For 14 crystals that contain gallium, the task is to find one whose minimum direct gap equals 1.0 eV within 0.1 eV, by calculating the minimum direct gap of single candidates in VASP with r2SCAN. These calculations start from structures relaxed with a different method, PBE. Known values of the mean atomic mass for all candidates are given in the following table.

```
candidate,structure,mean atomic mass (u)
Ga4Sb2AsP,P-42m,78.5
GaInO3,R-3c,46.5
Ga2CdO4,spinel,45.1
Al2Ga2InAs5,Cm,68.3
Al3GaInN5,R3m,33.6
GaBiO4,P3_121,57.1
Ga4SbAs2P,Pmm2,72.7
GaAl3N4,P3m1,25.8
AlGa4SbAs4,Imm2,72.7
Sc5Ga2N7,R-3m,33.0
Ga6AsP5,P3m1,54.0
GaN,zinc blende,41.9
ScAl2GaN4,Pm,28.1
Al2GaP3,Imm2,36.1
```

For crystals that contain gallium, earlier results indicate that the minimum direct gap is mostly smaller where the mean atomic mass is higher. The candidates are chosen on this basis.

Al3GaInN5 was calculated first and yielded 1.6 eV. To bring the value down, the search moved to a higher mean atomic mass: Ga2CdO4, with 45.1 u, gave 2.2 eV. Against the expected trend, Ga2CdO4 moved the value further from the target. Factors other than the mean atomic mass therefore play a part, and the search goes on. As the last result is too high, Al2Ga2InAs5, with a higher mean atomic mass (68.3 u), was calculated next and gave 1.0 eV. This is within the tolerance of the target, so this crystal is the one sought, and the search was ended after three runs.